The task is to find the biaxial strain in the (001) plane at which TiCoF6 (P4/mmm) has a strain normal to the plane of 0.41 %, to within 0.03 %. Calculations with PET-OMat-S, performed in UPET, provide the answer. The setup permits calculations at -1.6, -0.8, +0.8 and +1.6 %, and no other values can be chosen.

At +1.6 %, the calculation yields −0.24 %. Because the current value is too low and a crystal that is stretched in a plane usually gets thinner across it, the setting is moved accordingly. The run at −0.8 % gives 0.23 %. From the last two runs, a linear estimate gives about −1.72 %. The next run is made at −1.6 %, the setting closest to it, with the result 0.41 %. This agrees with the target of 0.41 % within the tolerance, which concludes the search after three runs.